Finding the biaxial strain in the (0001) plane at which Fe3Ni4Pt (R-3m) reaches a target density

Question: what biaxial strain in the (0001) plane gives Fe3Ni4Pt (R-3m) a density of 10.53 g/cm³, within 0.02 g/cm³? The runs below use PBEsol as implemented in Quantum ESPRESSO. Runs are available at 0, +0.75, +1.5 and +2.25 % and at no other settings.

At +0.75 %, the result is 10.75 g/cm³. Result so far: too high. It is known that stretching a crystal usually lowers its density, which points to +2.25 %. That run gives 10.53 g/cm³. This meets the target within the tolerance, which ends the search after two runs.